# Tuning the lattice parameter a of Mg2ZnCdS4 (P4mm) by pressure

We search for the pressure that brings the lattice parameter a of Mg2ZnCdS4 (P4mm) to 3.640 Å ± 0.003 Å, using PET-OMAD-S in UPET. Calculations are available only at 0, 1.5, 3 and 4.5 GPa.

Starting from 0 GPa gives 3.683 Å. The value so far is too high. Since pressure usually shortens the lattice parameters, the next run uses 1.5 GPa, which gives 3.661 Å.

A straight line through the last two runs reaches the target at about 2.9 GPa. The nearest available setting is 3 GPa, which gives 3.641 Å. That matches the target of 3.640 Å within the tolerance, and the search stops here.